The question: which of 15 crystals of space group P-3m1 that contain tellurium has an elastic constant C11 of 123.20 GPa, within 3.00 GPa? The elastic constant C11 is calculated with PET-OMat-S in UPET 0.3.1, one candidate at a time. For each candidate, earlier calculations provide the mean nearest-neighbour distance. These values are collected below.

```
candidate   mean nearest-neighbour distance (Å)
CrCuTe2                                  2.7839
VAuTe2                                   2.8311
MnCoTe2                                  2.6944
NaLiIn2Te2                               3.2534
TiPdTe4                                  2.7518
NiCuTe2                                  2.6778
Mn3HgTe4                                 2.8845
Ni2TeSe                                  2.5620
CrAuTe2                                  2.8442
MgMnTe2                                  2.9382
CdPb2Te3                                 3.1795
HgPb2Te3                                 3.1924
Mg3TeSe2                                 2.8145
NaLiHg2Te2                               3.1348
NiPd5Te6                                 2.7663
```

Earlier results on crystals of space group P-3m1 that contain tellurium help here. Where the mean nearest-neighbour distance is larger, the elastic constant C11 is mostly lower. The next candidate is chosen on this basis. We start with Mn3HgTe4. The result is 39.73 GPa. Below the target, so we move to a smaller mean nearest-neighbour distance. Ni2TeSe (2.5620 Å) yields 142.02 GPa. Drawing a straight line through the last two results gives about 2.6213 Å for the mean nearest-neighbour distance. Of those left, NiCuTe2 (2.6778 Å) is nearest: 120.57 GPa. That crystal meets the target of 123.20 GPa. The search ends after three runs.